This section locates the share of Si replaced by P at which the calculated lattice parameter a of Si2Ge (Cm) equals 20.207 Å, within 0.010 Å. All runs use PET-OMAD-S in UPET. No setting other than 0, 3.12, 6.25 and 12.5 % can be sampled.

A first calculation at 6.25 % returns 20.151 Å. This is too low, and one run does not show which direction raises it. A second run at 0 % gives 20.210 Å. The result is close enough to the target of 20.207 Å, so no further runs are needed.